For RuWN (P4/nmm), we look for the strain along [100] under uniaxial stress that brings the mean nearest-neighbour distance to 2.3034 Å, allowing a deviation of 0.0009 Å, and we do so by running PBEsol calculations in the unnamed code. Here the choice is limited: a run can be performed at -2.4, -1.2, 0, +1.2 and +2.4 %, and at no other setting.

At 0 %, the first calculation gives a value of 2.2938 Å. We know that stretching a crystal usually moves its atoms apart. With the current value too low, this points us toward +1.2 %, and the run there gives 2.2984 Å.

Fitting a straight line to the last two points, we expect the target at about +2.5 %, so the next run is at +2.4 %, the nearest available setting. It yields 2.3028 Å. The result therefore lies close enough to the target of 2.3034 Å, and we stop after three runs.